Finding the biaxial strain in the (10-10) plane that gives GaBO3 (R-3c) the wanted minimum direct gap

The goal is a minimum direct gap of 3.553 eV for GaBO3 (R-3c), within 0.030 eV. We vary the biaxial strain in the (10-10) plane and calculate each setting with LDA in CP2K 2026.2. The crystal structures used here are relaxed beforehand with r2SCAN. Only 0, +1, +2 and +3 % are available as settings for the runs.

Starting at +2 %, we obtain 3.757 eV. The value is too high. With only one run we cannot tell the direction, so a second run at +3 % follows and gives 3.573 eV. This lies within the tolerance, so the search stops here after two runs.